Candidates from 15 crystals of space group R3m are calculated one by one with PBEsol in VASP until one has a Young's modulus of 279.71 GPa within 10.00 GPa. Values of mean nearest-neighbour distance for all candidates, taken from earlier calculations, are as follows.

```
candidate	mean nearest-neighbour distance (Å)
NaAgBrCl	2.790
In5Sb3P2	2.670
Al2TeC	2.143
GaBN2	1.649
Cd4Te2SeS	2.655
Al3GaSb2As2	2.518
Zn4HgS5	2.337
TiWN	2.079
SiSnC2	1.950
Ge4TeSe3	2.677
HfSnO3	2.060
AlHgAsSe	2.464
Y2ScAlN4	2.268
Al2CuAg	2.621
AlGaIn3P5	2.430
```

Previous results for crystals of space group R3m link a larger mean nearest-neighbour distance mostly to a lower Young's modulus, and the choice is based on this.

For the first candidate, Al2TeC, the Young's modulus is 83.54 GPa.

The value falls short of the target, so GaBN2, with a smaller mean nearest-neighbour distance of 1.649 Å, comes next and gives 340.94 GPa.

This is too high, so a crystal with a larger mean nearest-neighbour distance follows: SiSnC2 (1.950 Å), which gives 285.45 GPa.

The search therefore ends here, with this crystal as the one sought.